Searching crystals that contain bismuth for a target mean nearest-neighbour distance

Task: among 9 crystals that contain bismuth, find one whose mean nearest-neighbour distance is 3.2368 Å, within 0.0300 Å. Candidates are computed one after another. We use PBE in VASP. For every candidate, the mean atomic mass is already known. It is listed below.

| candidate | mean atomic mass (u) |
|---|---|
| NaLi6BiO6 (R-3m) | 26.4 |
| SrCaCrBiSe6 (F-43m) | 86.2 |
| LaTi2BiO6 (P4/mmm) | 54.0 |
| Sc3BBi (Pm-3m) | 70.9 |
| ScPb2BiO6 (P4/mmm) | 76.4 |
| La2Y2Bi3Sb (P4/mmm) | 150.5 |
| BaNaSnBiO6 (F-43m) | 58.4 |
| Bi2Se3O10 (C2/c) | 54.3 |
| Ce2BiO2 (I4/mmm) | 104.2 |

We limit the rule to crystals that contain bismuth. For these, earlier results show that a higher mean atomic mass mostly means a larger mean nearest-neighbour distance. The next candidate is chosen accordingly.

The search begins with Ce2BiO2. It gives 2.5811 Å.

Too low. The next candidate needs a higher mean atomic mass. We take La2Y2Bi3Sb, at 150.5 u. The result is 3.2271 Å.

This crystal fits. The search is complete after two runs.